We searched 11 crystals of space group P6_3/mcm that contain carbon for a crystal whose volume per atom equals 44.18 Å³ to within 0.40 Å³, calculating one candidate at a time with PBEsol in VASP. The mean atomic mass was already known for every candidate and is listed below.

| candidate | mean atomic mass (u) |
|---|---|
| Ta5C6 | 88.80 |
| Na2CO3 | 17.66 |
| Tl2CO3 | 78.13 |
| Rb2CO3 | 38.49 |
| In2CO3 | 48.27 |
| Cs2CO3 | 54.30 |
| K2CO3 | 23.03 |
| Ba3C | 106.00 |
| Li2CO3 | 12.31 |
| Ti5Si3C | 37.29 |
| Nb5C6 | 48.78 |

Earlier results for crystals of space group P6_3/mcm that contain carbon had shown a tendency for those with a higher mean atomic mass to have a larger volume per atom as well, and the search made use of this.

1. A first calculation for K2CO3 yielded a volume per atom of 14.83 Å³.
2. The value was below the target. A crystal with a higher mean atomic mass, Ba3C at 106.00 u, was calculated next and yielded 44.12 Å³.

This crystal was therefore the one sought, and the search ended.